The maximum zone-centre phonon frequency without LO shift was to come to 459 cm⁻¹, within 20 cm⁻¹, for one of 11 crystals of space group Cm. The candidates were calculated singly with PBEsol in the unnamed code. Each candidate's mean nearest-neighbour distance, known from previous calculations, is shown in the table below.

```
candidate      mean nearest-neighbour distance (Å)
In5BP6                                      2.2967
Ni3Sn3Bi                                    2.5920
Zn2CdTe2O                                   2.2420
GaIn3N4                                     2.0488
Cu2HgSiTeSeS2                               2.3115
Ga3SbN4                                     1.9597
Y2ScAlN4                                    2.1407
LuAl2GaO6                                   1.8491
HfTiO4                                      1.9051
ZrTiPb2O6                                   2.0108
CdCu2SnSe3S                                 2.3720
```

Earlier results for crystals of space group Cm showed that those with a larger mean nearest-neighbour distance mostly had a lower maximum zone-centre phonon frequency without LO shift. This guided the choice of candidates.

The first candidate was CdCu2SnSe3S, with a maximum zone-centre phonon frequency without LO shift of 305 cm⁻¹. Being too low, the result pointed to a smaller mean nearest-neighbour distance. Zn2CdTe2O (2.2420 Å) was calculated next and gave 465 cm⁻¹. This was the crystal that was sought, and the search stopped after two runs.